We seek, among 10 crystals that contain aluminium, a crystal whose Young's modulus is 139.92 GPa, to within 8.00 GPa. Candidates are calculated one after another with MACE-MPA-0 in MACE 0.3.16. For each candidate, the formation energy is already known from previous calculations. The table below shows these values.

```
candidate      structure  formation energy (eV/atom)
LuNb2AlO8             Cm                     -3.0596
LaYAl2O6            Imm2                     -3.4445
HfAl2SnO6         P4/mmm                     -2.5962
YAlO3                 R3                     -3.2384
Al3Cu2AgO6          C2/m                     -2.1583
YAl2GaO6             R32                     -2.8878
Al2Co               P2/m                     -0.3401
AlGaBi2           Pmc2_1                      0.0382
Al2Ru       antifluorite                     -0.3455
LuScAl2O6         P4/mmm                     -3.1558
```

Among crystals that contain aluminium, a higher formation energy has in earlier results mostly gone together with a lower Young's modulus. The search draws on this tendency.

Starting with LuScAl2O6, we obtain 325.06 GPa. This is too high, so a crystal with a higher formation energy comes next. It is Al2Co, with a formation energy of -0.3401 eV/atom, and it gives 145.99 GPa. The result falls within the tolerance around the target. This crystal is therefore the one looked for, found after two runs.